## Finding the pressure at which Os (hcp) reaches a wanted density

Using Quantum ESPRESSO with PBEsol, we search for the pressure at which the density of Os (hcp) equals 23.07 g/cm³, allowing 0.02 g/cm³. Runs can be performed at 0, 1.5, 3 and 6 GPa, but not at any intermediate setting.

A first run at 0 GPa gives 22.76 g/cm³. The value we have is too low, and pressure raises the density. This places the next run at 3 GPa, which returns 22.92 g/cm³. Drawing a straight line through the latest two points puts the target near 5.8 GPa. At 6 GPa, the closest setting, the result is 23.07 g/cm³. This meets the target: at 6 GPa, the result is 23.07 g/cm³, after three runs.